We determine the pressure for which the mean nearest-neighbour distance of NbRu (P4/mmm) comes to 2.7385 Å, within 0.0020 Å, by a sequence of calculations with PET-OMat-S in UPET. At settings other than 0, 3, 6 and 12 GPa, no runs could be done.

The search begins at 0 GPa, where the result is 2.7631 Å. The current result is too high, and pressure usually brings the atoms closer together. This fixes the side on which the next setting is chosen. At 6 GPa the calculation gives 2.7397 Å. The result therefore agrees with the target of 2.7385 Å within the tolerance, and no further run is needed.